One of 13 point defects in crystals that contain oxygen with a change in volume per atom of −1.59 %, within a tolerance of 0.30 %, is sought. The candidates are calculated in turn with HSE06, using the unnamed plane-wave code.

The distance to the site's neighbours of each candidate is known from earlier calculations and is listed in the table below.

| candidate | crystal structure | defect | mean distance to neighbours (Å) |
|---|---|---|---|
| Mg2SiO4 | P-3m1 | 12.5% In | 2.05 |
| CdSiSnO5 | C2/c | In-doped, cell of 32 atoms | 2.01 |
| Sr2SnO4 | Cmce | Ga-doped, cell of 28 atoms | 1.99 |
| LaBi2IO4 | P4/mmm | Mg-doped, cell of 32 atoms | 2.07 |
| CaAl2O4 | P2_1/m | Pb-doped, cell of 28 atoms | 2.24 |
| CaRuO3 | P6_322 | Y-doped, cell of 30 atoms | 2.29 |
| BaZrO3 | I4/mcm | V-doped, cell of 40 atoms | 1.98 |
| La2O3 | P-3m1 | Eu-doped, cell of 45 atoms | 2.46 |
| GeO2 | Pbcn | Li-doped, cell of 24 atoms | 2.00 |
| SnO2 | P4_2/mnm | Se-doped, cell of 24 atoms | 2.45 |
| SiSn6O8 | F-43m | 16.7% Ge | 1.87 |
| Ta2O5 | Cmmm | V-doped, cell of 28 atoms | 1.92 |
| CaSnO3 | R-3 | Ga-doped, cell of 40 atoms | 2.03 |

Among point defects in crystals that contain oxygen, earlier results indicate that the change in volume per atom is mostly larger where the distance to the site's neighbours is larger. The candidates are selected with this in mind. The calculation is first performed for Mg2SiO4 with 12.5% In, yielding a change in volume per atom of 2.26 %. To lower the result, a crystal with a smaller distance to the site's neighbours is required, and SiSn6O8 with 16.7% Ge, with 1.87 Å, is selected. It gives −2.15 %. If the last two results are joined by a straight line, the target corresponds to a distance to the site's neighbours of about 1.89 Å. Among the remaining crystals, V-doped Ta2O5, at 1.92 Å, lies nearest. It yields −1.38 %. The target of −1.59 % is met within the tolerance, and the search among the crystals ends here.